Screening crystals that contain silicon for a given band gap

We search 11 crystals that contain silicon for a band gap of 1.674 eV, within 0.100 eV. Each candidate is calculated in turn with r2SCAN in the unnamed plane-wave code.

Earlier calculations provide the mean nearest-neighbour distance for each candidate, as listed in the table.

| candidate | mean nearest-neighbour distance (Å) |
|---|---|
| HfSiGe2O8 (Cmm2) | 1.8480 |
| Zr2HfTiSi8 (Cm) | 2.5375 |
| Si2Sn (I4/mmm) | 2.6376 |
| NiPt3Si4 (P2_1/m) | 2.3630 |
| V5Si (Cmmm) | 2.5364 |
| Si2SnC3 (Cmc2_1) | 1.9339 |
| Nb2Si (CdI2 type) | 2.5321 |
| Mg4SiSn3N8 (R3m) | 1.9359 |
| Al2SiO5 (C2/c) | 1.7787 |
| SiGeSn2 (P2_1/m) | 2.5056 |
| Si4GeC5 (I-4m2) | 1.8969 |

The choice follows a trend seen in earlier results for crystals that contain silicon. Those with a larger mean nearest-neighbour distance mostly have a smaller band gap. The first candidate is SiGeSn2. Its band gap comes out at 0.208 eV. This is too low. So a crystal with a smaller mean nearest-neighbour distance is next: Mg4SiSn3N8, with a mean nearest-neighbour distance of 1.9359 Å. It gives 0.321 eV. Since the result is too low, Al2SiO5 comes next. Its mean nearest-neighbour distance of 1.7787 Å is smaller. The calculation gives 6.892 eV. By a straight line through the last two results, the target needs a mean nearest-neighbour distance of about 1.9035 Å. We pick Si4GeC5, whose mean nearest-neighbour distance of 1.8969 Å is closest. It gives 1.718 eV. This is the crystal that was looked for. The search took four runs.